Target: a density of 6.004 g/cm³ for HfS2 (CdI2 type), within 0.010 g/cm³, reached by adjusting the strain along [0001] under uniaxial stress. Method: rev-vdW-DF2, in Quantum ESPRESSO. Calculations are available only at the following settings: -2, -1, 0, +1 and +2 %.

Run 1 is made at 0 %. It gives 6.066 g/cm³.

So far the result is too high. It is known that stretching a crystal usually lowers its density. The search therefore continues with +1 %, and the calculation returns 6.009 g/cm³. This value satisfies the tolerance, so the protocol stops at this point.